# PdPtSi2 (Cc): volume per atom controlled by biaxial strain in the (010) plane

We sought the biaxial strain in the (010) plane at which the volume per atom of PdPtSi2 (Cc) reaches 15.12 Å³ within 0.02 Å³, using MACE-MPA-0 calculations in MACE 0.3.16. Calculations are available only at the following settings: 0, +1, +2 and +3 %.

We began at +2 %, which yields 15.26 Å³.

It is known that stretching a crystal usually gives it more volume. As the value so far was too high, the search moved to +1 %, where the result was 15.11 Å³.

This lies within the tolerance of the target value, and the search therefore stops here.